Task: find the strain along [100] under uniaxial stress that gave Al3GaO6 (Cm) a minimum direct gap of 3.782 eV, to within 0.008 eV. The calculations were done with PBE in VASP 6.6.1. The available settings were -1, 0, +1 and +2 %, and no calculations were made between or beyond them.

Starting at 0 %, we found 3.889 eV. Too high, but one run alone did not reveal which way to move. A run at -1 % followed and gave 3.935 eV. Treating the last two results as lying on a straight line gave an estimate of about +2.3 %, so the next run was made at +2 %, yielding 3.781 eV. With the result inside the tolerance around the target of 3.782 eV, the search finished after three runs.